# Locating a target Debye temperature among crystals of space group P3m1

Among 14 crystals of space group P3m1, one with a Debye temperature of 153 K to within 20 K is sought. Each candidate in turn is calculated with PET-MAD-S 1.6 in UPET 0.3.1.

The table below lists the mean nearest-neighbour distance of each candidate, taken from calculations made earlier.

<table>
<tr><th>candidate</th><th>mean nearest-neighbour distance (Å)</th></tr>
<tr><td>Sc2GaN3</td><td>2.027</td></tr>
<tr><td>ZrTa2SiC4</td><td>2.008</td></tr>
<tr><td>ZnCdTe2</td><td>2.697</td></tr>
<tr><td>ZrHfTiN3</td><td>2.205</td></tr>
<tr><td>Si3Sn</td><td>2.422</td></tr>
<tr><td>Ga2In2BiSbP2</td><td>2.582</td></tr>
<tr><td>LaScAlN3</td><td>2.262</td></tr>
<tr><td>ScAlAs2</td><td>2.501</td></tr>
<tr><td>AlGaB2N4</td><td>1.649</td></tr>
<tr><td>Al3CuPt</td><td>2.478</td></tr>
<tr><td>HfTiTaN3</td><td>2.177</td></tr>
<tr><td>KTiTlF6</td><td>2.091</td></tr>
<tr><td>Hf2TaNbN4</td><td>2.214</td></tr>
<tr><td>AlGa3In2Sb6</td><td>2.688</td></tr>
</table>

Earlier results for crystals of space group P3m1 show that those with a larger mean nearest-neighbour distance mostly have a lower Debye temperature. This relation guides the choice among the candidates.

For Hf2TaNbN4, the first candidate, the calculated Debye temperature is 553 K. This is too high, so a crystal with a larger mean nearest-neighbour distance comes next: ZnCdTe2, with a mean nearest-neighbour distance of 2.697 Å. It gives 166 K. The result agrees with 153 K within the tolerance, which identifies this crystal as the one sought.